Which of these 9 crystals that contain aluminium reaches a density of 4.5 g/cm³, to within 0.1 g/cm³? Candidates were calculated one by one, GFN1-xTB in tblite 0.8.0.

For guidance, the known mean atomic mass of every candidate is listed below.

| candidate | mean atomic mass (u) |
|---|---|
| AlB5P3N3 (Amm2) | 18.0 |
| AlGaInP3 (Cc) | 50.7 |
| AlB4N5 (R3m) | 14.0 |
| Al7Ga2As6P3 (Cm) | 48.4 |
| AlGa3TlAs5 (R3m) | 81.5 |
| GaAlAs2 (P1) | 61.6 |
| Nb15Al (Pm-3m) | 88.8 |
| Al3InP4 (I-42m) | 40.0 |
| AlGa5As4P2 (Pmm2) | 61.4 |

Previous results for crystals that contain aluminium say that a higher mean atomic mass mostly means a higher density, at least within this group. The search relies on that.

1. I started with AlGaInP3. Result: 3.7 g/cm³.
2. Too low. Moving to a higher mean atomic mass, I ran GaAlAs2 (mean atomic mass 61.6 u) and got 4.5 g/cm³.

This crystal meets the target within the tolerance. Total: two runs.